# Selecting by Debye temperature among crystals of space group Pmm2

In this section I look among 9 crystals of space group Pmm2 for one whose Debye temperature is 235.53 K, to within 20.00 K. Each candidate was calculated in turn with MACE-MPA-0, using MACE. Earlier calculations provide the mean nearest-neighbour distance of every candidate, and I collect them here.

```json
[
  {"candidate": "BaZr2PbO6", "mean nearest-neighbour distance (Å)": 2.2154},
  {"candidate": "TiNbV2Si8", "mean nearest-neighbour distance (Å)": 2.4776},
  {"candidate": "TaCo8NiW2", "mean nearest-neighbour distance (Å)": 2.5324},
  {"candidate": "AlAg6As", "mean nearest-neighbour distance (Å)": 2.8751},
  {"candidate": "Ti2AgPd", "mean nearest-neighbour distance (Å)": 2.7718},
  {"candidate": "Cu3Ag3Sn2", "mean nearest-neighbour distance (Å)": 2.7829},
  {"candidate": "TaVN2", "mean nearest-neighbour distance (Å)": 2.1353},
  {"candidate": "Al2GaBN4", "mean nearest-neighbour distance (Å)": 1.8115},
  {"candidate": "FeCuRe2", "mean nearest-neighbour distance (Å)": 2.6253}
]
```

For crystals of space group Pmm2, previous results indicate that the Debye temperature is mostly lower when the mean nearest-neighbour distance is larger. This tells me which candidate to take next.

A first calculation, for TaCo8NiW2, gives 479.74 K.

This is too high, so I turned to a crystal with a larger mean nearest-neighbour distance: AlAg6As, whose mean nearest-neighbour distance is 2.8751 Å. It gives 191.79 K.

A straight line through the last two results puts the target at a mean nearest-neighbour distance of about 2.8230 Å. Of the remaining candidates, Cu3Ag3Sn2 comes nearest, at 2.7829 Å, and it gives 203.68 K.

As the value is too low, I went on to Ti2AgPd, whose mean nearest-neighbour distance of 2.7718 Å is smaller. The calculation gives 232.04 K.

I thus arrive at Ti2AgPd, whose value of 232.04 K meets the target of 235.53 K.